At which biaxial strain in the (100) plane does the maximum atomic spin moment of CrPtS4 (P2/m) come to 2.459 μB, give or take 0.005 μB? We answer this with rVV10 runs in the unnamed code. The available settings are limited to 0, +1, +2 and +3 %, and the answer must be sought among these.

First run at 0 %: 2.353 μB. Since the first run already used an extreme setting and its value was too low, the search can only move one way. +1 % is next and gives 2.387 μB. A straight line through the last two runs hits the target at about +3.1 %. The nearest available setting is +3 %, which gives 2.457 μB. That meets the target: +3 % gives 2.457 μB, after three runs.